### The biaxial strain in the (0001) plane needed for a given volume per atom of NiPtRu2 (P3m1)

This section finds the biaxial strain in the (0001) plane at which the volume per atom of NiPtRu2 (P3m1) comes to 12.98 Å³, within 0.01 Å³, using calculations with PET-OMAD-S in UPET. Calculations are available only at -1.5, -1, -0.5 and 0 %.

The search begins at 0 %, which gives 13.14 Å³. So far the value is too high. It is known that stretching a crystal usually gives it more volume, and this points to −0.5 % as the next setting. The calculation there gives 13.06 Å³. On a straight line through the last two runs, the target falls at roughly −1.00 %. The next run is therefore at −1 %, which gives 12.98 Å³. Since the value is now within the tolerance, no further runs are needed. The search took three runs in all.